Strain along [11-20] under uniaxial stress required for a target transverse strain in CoNiMo2Si2 (R-3m)

Calculations with PBEsol in GPAW 26.7.0 determine the strain along [11-20] under uniaxial stress at which the transverse strain of CoNiMo2Si2 (R-3m) comes to -0.3 %, within 0.1 %. Runs are available only at -1.5, -0.75, +0.75 and +1.5 %.

The search starts at -0.75 %, which gives 0.3 %. It is known that a crystal that is stretched in one direction usually shrinks across it. The value so far being too high, +1.5 % was chosen next and gave -0.6 %.

A linear estimate from the last two results puts the target near +0.75 %. The closest setting is +0.75 %, which gives -0.3 %. This meets the target of -0.3 % within the tolerance, and the search stops after three runs.